This search asks which share of Nb replaced by Mo gives NbB2 (P6/mmm) a lattice parameter a of 3.0581 Å, with a tolerance of 0.0040 Å. The answer comes from a series of calculations with PBEsol in VASP. Only 0, 33.3, 66.7 and 100 % are available as settings for the runs, and any answer must be chosen from among them.

At 33.3 %, the starting point of the search, the result is 3.0702 Å. The value is above the target. Since one run does not show the direction, we try 100 % next and get 3.0194 Å. The target is bracketed by the runs at 33.3 % and 100 %. A run at 66.7 %, between them, gives 3.0556 Å. We have found the setting we were looking for: 66.7 % gives 3.0556 Å, which meets the target of 3.0581 Å after three runs. For a more precise answer, interpolation between the runs puts exactly 3.0581 Å at about 61.0 %.